Screening crystals that contain carbon for a chosen minimum direct gap

Among 9 crystals that contain carbon, I looked for one with a minimum direct gap of 1.67 eV (within 0.10 eV), calculating the candidates one after another with HSE06 in VASP 6.6.1.

Earlier calculations already give the volume per atom for every candidate, as listed here:

\begin{tabular}{lrr}
\hline
candidate & structure & volume per atom (Å³) \\
\hline
Ca2HgC3N6 & C2/m & 14.483 \\
Mg2C3 & Pnnm & 12.515 \\
InSiCN & P3m1 & 12.515 \\
Zr2HfSiC4 & P3m1 & 14.703 \\
Si7C & Pmm2 & 17.207 \\
CuCSN & P6\_3mc & 17.905 \\
AlSiCN & P3m1 & 10.332 \\
Sc2SeC & R3m & 21.249 \\
GaSiCN & P3m1 & 10.709 \\
\hline
\end{tabular}

Earlier results for crystals that contain carbon show that those with a larger volume per atom mostly have a smaller minimum direct gap, which helps guide the choice of the next candidate. The search begins with GaSiCN, for which the minimum direct gap is 4.17 eV. As the result lies above the target, the search continues with Si7C, where the volume per atom is larger at 17.207 Å³, and obtains 0.27 eV. A straight line through the last two results puts the target at a volume per atom of about 14.874 Å³. Of the remaining candidates, Zr2HfSiC4 comes closest at 14.703 Å³, and it gives 1.68 eV. That matches the target of 1.67 eV, and the search ends after three runs.